The aim is to find, among 9 crystals of space group Cc, a crystal with a mean nearest-neighbour distance of 2.24 Å within 0.02 Å. Candidates are calculated one after another with rev-vdW-DF2 in VASP 6.6.1.

The known values of the mean atomic mass for all candidates are as follows.

```json
[
  {"candidate": "PdBrCl", "mean atomic mass (u)": 73.92},
  {"candidate": "Ge4Se3S", "mean atomic mass (u)": 69.94},
  {"candidate": "GeSnS2", "mean atomic mass (u)": 63.86},
  {"candidate": "SnPHO3", "mean atomic mass (u)": 33.11},
  {"candidate": "PtBrCl", "mean atomic mass (u)": 103.48},
  {"candidate": "NiBrCl", "mean atomic mass (u)": 58.02},
  {"candidate": "ReMoS4", "mean atomic mass (u)": 68.40},
  {"candidate": "Ge2SeS", "mean atomic mass (u)": 64.07},
  {"candidate": "MoBr2O2", "mean atomic mass (u)": 57.55}
]
```

Earlier results indicate that, for crystals of space group Cc, the mean nearest-neighbour distance is mostly larger where the mean atomic mass is higher. The choice of candidates follows this pattern. For ReMoS4, the first candidate, the calculated mean nearest-neighbour distance is 2.39 Å. Since the value is too high, we turn to MoBr2O2, with a lower mean atomic mass of 57.55 u. The result is 2.04 Å. A linear estimate based on the last two results points to a mean atomic mass of about 63.75 u, and GeSnS2, the nearest remaining candidate at 63.86 u, yields 2.50 Å. A linear estimate from the last two results places the target near a mean atomic mass of 60.29 u. The closest remaining candidate is NiBrCl (58.02 u), which yields 2.23 Å. That matches the target of 2.24 Å, so this is the crystal that was sought.